# Finding the pressure that gives Sn3N4 (Fd-3m) the wanted volume per atom

Here the target is a volume per atom of 12.37 Å³ for Sn3N4 (Fd-3m), within 0.04 Å³, and the quantity we vary is the pressure. Calculations are done with PBEsol in GPAW. Keep in mind that calculations are available only at 0, 3, 6, 9 and 12 GPa, so the answer has to be one of these settings.

We start at 3 GPa and obtain 12.91 Å³.

So far the result is too high. Recall that pressure lowers the volume per atom. Following that, we try 9 GPa next and obtain 12.55 Å³.

The linear estimate through the last two runs is about 12.0 GPa. At 12 GPa, the nearest setting available, the result is 12.38 Å³.

This meets the target of 12.37 Å³ within the tolerance, so no further runs are needed.